# Finding the biaxial strain in the (110) plane at which GaN (zinc blende) has the desired volume per atom

For GaN (zinc blende), the biaxial strain in the (110) plane is sought at which the volume per atom equals 11.8 Å³ to within 0.1 Å³. The calculations use PET-OMAD-S in UPET. Calculations are possible at -1.2, 0, +1.2 and +2.4 % and at no other settings.

At 0 %, the first calculation yields 11.4 Å³. As stretching a crystal usually gives it more volume, and the present result is too low, the setting +2.4 % lies on the appropriate side. Its run gives 11.8 Å³. This value meets the tolerance, and no further runs are needed.